## Screening films with (110) faces for a wanted density of states near the Fermi level

Question: which of 12 films with (110) faces has a density of states near the Fermi level of 0.93 states/eV per atom, within 0.04 states/eV per atom? The density of states near the Fermi level is calculated for one candidate at a time, with PBE in CP2K. From previous calculations, the mean nearest-neighbour distance of each candidate is listed below.

```
candidate      crystal structure   film  mean nearest-neighbour distance (Å)
NiPtSi(110)                I-4m2  5.9 Å                               2.3656
ZnNi(110)                 P4/mmm  9.6 Å                               2.4938
NiPdSiGe(110)               Pmm2  7.0 Å                               2.4477
TiRu2W(110)               P4/mmm  6.3 Å                               2.6276
NiSiGe(110)         half-Heusler  7.8 Å                               2.3912
NiPtRu2(110)                P4mm  9.5 Å                               2.5612
HfTiN2(110)               P4/mmm  6.6 Å                               2.1372
Sn(110)                 I4_1/amd  6.3 Å                               3.0397
Ta(110)                      bcc  9.3 Å                               2.7802
Ru(110)                      fcc  5.3 Å                               2.5829
Mo(110)                      bcc  8.9 Å                               2.6677
WMoN(110)                 I4_1md  4.5 Å                               1.9730
```

Choice of candidate uses a trend from earlier results: among films with (110) faces, those with a larger mean nearest-neighbour distance mostly have a higher density of states near the Fermi level.

1. For NiSiGe(110), taken first, the density of states near the Fermi level is 0.28 states/eV per atom.
2. The result is below target. Next comes Ta(110), whose mean nearest-neighbour distance is larger at 2.7802 Å, and it gives 1.32 states/eV per atom.
3. Drawing a straight line through the two latest points gives a mean nearest-neighbour distance of roughly 2.6343 Å. TiRu2W(110), with 2.6276 Å, is nearest and yields 0.76 states/eV per atom.
4. Linear estimate: target at a mean nearest-neighbour distance near 2.6739 Å. Of the remaining candidates, Mo(110) at 2.6677 Å comes closest. Result: 0.95 states/eV per atom.

Close enough to 0.93 states/eV per atom, so this crystal is the answer. Stopped after four runs.